This entry records a search over biaxial strain in the (111) plane for ZnO (zinc blende). The target is a density of 5.837 g/cm³, within 0.020 g/cm³, and each run is a rigid-ion Morse calculation in LAMMPS. The available runs cover -1.5, 0, +1.5 and +3 % and nothing in between.

The first run, at +1.5 %, gives 5.701 g/cm³. At this point the value was too low, and it is known that stretching a crystal usually lowers its density. Following that, I tried 0 %, which gave 5.797 g/cm³. Since the last step fell short, I continue to -1.5 % and get 5.898 g/cm³. The search ends without a match. The target, 5.837 g/cm³, falls between the results for the neighbouring settings -1.5 % and 0 %, and neither of them is close enough. I list 0 % as the nearest, with 5.797 g/cm³. Interpolating linearly between the two, I would expect the target at about -0.6 %.